Finding the biaxial strain in the (0001) plane that gives ZnCdO2 (P3m1) a chosen volume per atom

The aim here is a volume per atom of 13.89 Å³ for ZnCdO2 (P3m1), to within 0.01 Å³, by adjusting the biaxial strain in the (0001) plane. Each trial is a calculation with PBEsol in VASP. Only the following settings can be computed: -1.5, -1, -0.5 and 0 %.

The first run, at -0.5 %, gives 13.87 Å³.

It is known that stretching a crystal usually gives it more volume. Because the result obtained so far is too low, the next run uses 0 %, and it yields 13.94 Å³. The search ends without a match. Between -0.5 % and 0 %, which sit next to each other among the available settings, the result passes through 13.89 Å³, but neither run lands close enough. Of the two, -0.5 % comes nearest, at 13.87 Å³. Interpolating in a straight line suggests the target would be reached at about -0.36 %.